**Target minimum direct gap of K2SrH2Br2 (P4/mmm): search over pressure**

Sought: the pressure at which K2SrH2Br2 (P4/mmm) has a minimum direct gap of 2.43 eV, within 0.02 eV. Calculated with LDA in FLEUR. Structures were relaxed beforehand with r2SCAN+D3(BJ). Runs are possible only at the following settings: 0, 2, 4 and 8 GPa.

First run at 0 GPa: 2.62 eV.
The result of the first run, made at an end of the range, is too high. Only settings on one side are left, and 2 GPa comes next, giving 2.52 eV.
A linear estimate through the last two results gives about 3.8 GPa. Nearest available is 4 GPa: 2.44 eV.
This meets the target within the tolerance. The search ends after three runs.